# Searching over the share of S replaced by Se to reach a target lattice parameter c for NaInS2 (R-3m)

In this example we wanted to know at which share of S replaced by Se the lattice parameter c of NaInS2 (R-3m) reached 6.8525 Å, within 0.0200 Å. We answered this with LDA calculations in GPAW. We could only run calculations at 0, 25, 75 and 100 %, so we limited the search to these settings.

As a starting point we chose 25 %. The result was 6.9447 Å. The result was too high. With only one point we could not know which way to go, so a second run at 75 % followed. It gave 7.1094 Å. The change went against us, so we tried 0 % on the opposite side. It gave 6.8608 Å. This was within the tolerance, so the search stopped here.